Using SIESTA with PBEsol+D3(BJ), a series of runs is made to locate the strain along [001] under uniaxial stress at which the volume per atom of ZnTe (zinc blende) matches 27.14 Å³ to within 0.01 Å³. The set of permitted settings is limited to -1.2, 0, +1.2 and +2.4 %, and any run must use one of these.

A first calculation at −1.2 % returns 26.91 Å³.
It is known that stretching a crystal usually gives it more volume. With the present value too low, the search therefore moves to +1.2 %, which returns 27.06 Å³.
A straight line through the last two runs reaches the target at about +2.5 %. The nearest available setting is +2.4 %, which gives 27.14 Å³.
The result is within tolerance, which concludes the search.